### Search for a target volume per atom among crystals that contain cadmium

The aim is to find which of 10 crystals that contain cadmium has a volume per atom of 22.05 Å³, within 0.70 Å³. The volume per atom is calculated with r2SCAN+rVV10 in VASP 6.6.1, one candidate at a time.

The following table gives the known mean atomic mass of every candidate.

```
candidate     structure  mean atomic mass (u)
Cd5Te3Se2         I-4m2                110.28
ZnCdTe2           P-3m1                108.25
LiCdAs     half-Heusler                 64.76
Cd4Se3S          P4/mmm                 89.83
CdTe        zinc blende                120.00
CdHgTeS            P3m1                118.16
MgCdSe2           P-4m2                 73.66
ZnCdC2S6            R-3                 39.42
CdHgI4            P-4m2                136.77
MgCd2O3           P-3m1                 49.52
```

Earlier results for crystals that contain cadmium show that those with a higher mean atomic mass mostly have a larger volume per atom. This guides the choice of candidates.

The search begins with ZnCdC2S6, and the calculation gives 18.33 Å³. This is too low, so the next candidate should have a higher mean atomic mass: LiCdAs, with 64.76 u. It gives 20.46 Å³. The last two results, joined by a straight line, indicate a mean atomic mass of about 83.68 u. The next candidate is therefore Cd4Se3S, whose mean atomic mass of 89.83 u is closest, and the calculation gives 22.10 Å³. That result is within the tolerance, so this is the crystal that was sought.